Matching a target formation energy within a set of crystals that contain lithium

Out of 11 crystals that contain lithium, which one has a formation energy of −1.262 eV/atom, to within 0.100 eV/atom? I calculated the candidates one by one with MACE-MPA-0 in MACE.

The mean nearest-neighbour distance values below come from earlier calculations, one for each candidate.

```
candidate   structure  mean nearest-neighbour distance (Å)
Li2TaSbO6         R-3                                 2.00
Li3LaMn2       P6/mmm                                 2.76
BaLi2GeSe4      I-42m                                 2.57
LiInPb2O6       P-31m                                 2.14
LiBSe2            R3m                                 2.14
LiNiSn2         P-3m1                                 2.65
LiTaGeO5         C2/c                                 1.85
Li2TiGeO5      P4/nmm                                 1.83
Li4ZnAg2Ge        R3m                                 2.68
LiAu2N         P4/mmm                                 2.07
LiAgIBr           R3m                                 2.86
```

In crystals that contain lithium, the mean nearest-neighbour distance and formation energy have tended to move together in earlier results: a larger mean nearest-neighbour distance mostly means a higher formation energy. That guides the search.

The first candidate, Li2TiGeO5, gives −2.480 eV/atom. The value is below the target. A crystal with a larger mean nearest-neighbour distance is needed, so I took LiInPb2O6 (mean nearest-neighbour distance of 2.14 Å), and it gives −1.257 eV/atom. With this result the crystal counts as a match for −1.262 eV/atom, and no further candidates need to be checked.